Identification of a crystal with a specified density among crystals that contain platinum

Among 13 crystals that contain platinum, a crystal with a density of 9.075 g/cm³ ± 0.500 g/cm³ is sought. Candidates are calculated one after another using CP2K 2026.2 at the PBEsol level. The mean atomic mass of each candidate is already known and is listed below.

| candidate | structure | mean atomic mass (u) |
|---|---|---|
| PdPt5SiGe2 | Amm2 | 139.5 |
| NiPtIr2 | P3m1 | 159.6 |
| Ti4Ni3PtSi4 | Pm | 56.2 |
| CoNi2PtB4 | Pm | 51.8 |
| Al4Ni3Pt | Cmmm | 59.9 |
| YPtBi | half-Heusler | 164.3 |
| Pt2Si | P6_3/mmc | 139.4 |
| Ag3Au2Pt | C2 | 152.1 |
| NiPtRu2 | P3m1 | 114.0 |
| AuPt | R-3m | 196.0 |
| NiCu2Pt | P4/mmm | 95.2 |
| Ti2Co3PtIr2 | C2/m | 106.5 |
| YZrPt2 | Amm2 | 142.6 |

The choice of candidates is guided by earlier results for crystals that contain platinum, in which a higher mean atomic mass mostly goes with a higher density.

The search begins with Pt2Si, giving 15.832 g/cm³. To bring the value down, the search moved to a lower mean atomic mass: Al4Ni3Pt, with 59.9 u, gave 7.966 g/cm³. As the last result is too low, NiCu2Pt, with a higher mean atomic mass (95.2 u), was calculated next and gave 12.980 g/cm³. The range from 59.9 u to 95.2 u is indicated for the mean atomic mass of the wanted crystal by the results so far and by the rule used to guide the search. No untried candidate is found in that range, so the search is closed without a result. The closest value obtained was that of Al4Ni3Pt, 7.966 g/cm³.